Which of 11 crystals that contain selenium had an effective electron mass of 0.33 mₑ, within 0.01 mₑ? We calculated one candidate after another with PBEsol in VASP.

The band gap of each candidate was known from earlier calculations:

| candidate | band gap (eV) |
|---|---|
| Be3Cd3SeS5 (Cm) | 1.813 |
| Mg2Cd2Te3Se (C2) | 1.366 |
| Ba2Bi2Se3O2 (C2/m) | 1.268 |
| Zn2SeS (R3m) | 1.432 |
| MgZn3Se2S2 (Cmm2) | 1.732 |
| LaTlSe2 (R-3m) | 1.435 |
| ZnCdSe2 (Cm) | 0.766 |
| MgAl2Se4 (I-42m) | 2.010 |
| Zn4Cd6Te3SeS6 (P1) | 0.742 |
| HgPbSe2 (P3m1) | 0.325 |
| Mg5SeS4 (I-4m2) | 2.849 |

In earlier results for crystals that contain selenium, the effective electron mass was mostly larger when the band gap was larger. The candidates were chosen with this in mind.

The first candidate was HgPbSe2, with an effective electron mass of 0.12 mₑ.

This was too low, so the next candidate had a larger band gap: ZnCdSe2, at 0.766 eV. It gave 0.07 mₑ.

ZnCdSe2 did not follow the rule of thumb, and its result moved away from the target. The band gap was clearly not all that mattered, and we kept going. Since the result was too low, we chose LaTlSe2, with a larger band gap of 1.435 eV. It gave 1.02 mₑ.

This was too high, so the next candidate had a smaller band gap: Ba2Bi2Se3O2, at 1.268 eV. It gave 0.33 mₑ.

This was the crystal being looked for, and the search ended there.